At which pressure does the volume per atom of MgSe (rock salt) reach 18.909 Å³, within 0.080 Å³? Calculations with r2SCAN in VASP 6.6.1 should answer this. The available settings are 0, 1.5, 3, 4.5 and 6 GPa, and no others.

A first run at 0 GPa comes out at 20.385 Å³. The value so far is too high. Since pressure lowers the volume per atom, the next setting to try is 3 GPa. It gives 19.564 Å³. The last two runs, joined by a straight line, point to about 5.4 GPa. So the next run is at 6 GPa, the nearest setting available, and it gives 18.885 Å³. That is within the tolerance, so the search stops here.